For AlN (wurtzite), I searched for the biaxial strain in the (0001) plane that gives a density of 3.26 g/cm³ within 0.01 g/cm³, using calculations with PBE in Quantum ESPRESSO. Only -1.5, -0.75, 0, +0.75 and +1.5 % could be used as settings in my runs.

My first run, at 0 %, gave 3.19 g/cm³.

The value so far was too low. Since stretching a crystal usually lowers its density, I moved to -1.5 %, which gave 3.26 g/cm³. The result is within the tolerance, which ended the search after two runs.